### Volume per atom of crystals of four elements: search for a set value

Task: among 12 crystals of four elements, find one with a volume per atom of 11.05 Å³ (tolerance 0.80 Å³). Method: PBE, in CP2K, one candidate per run.

Candidates and their known mean atomic mass:

```
candidate   structure  mean atomic mass (u)
LiMgPdSb        F-43m                  64.9
ZrPtRuSi2       I-4m2                  88.7
Y2ScInN4          R3m                  49.2
CdHg3Te3Se         Cm                 147.0
ZrTiSi2Ge2         P2                  56.8
Al2GaInSb4      P-4m2                  90.7
Ca2NbBiO6      P4/mmm                  47.8
Mg4ZnCdO6       P-3m1                  30.9
MgZnSeS           R3m                  50.2
BaZrFe2O6          R3                  43.6
TiNbSiGe         Pmm2                  60.4
Ca2ScNbO6      P4/mmm                  31.4
```

In earlier results for crystals of four elements, the volume per atom is mostly larger where the mean atomic mass is higher. This is used to select among the candidates.

1. First, MgZnSeS. Result: 23.79 Å³.
2. Since the last result is too high, the next candidate has a lower mean atomic mass: Mg4ZnCdO6, at 30.9 u, giving 10.60 Å³.

The target is 11.05 Å³, and this crystal meets it. Total: two runs.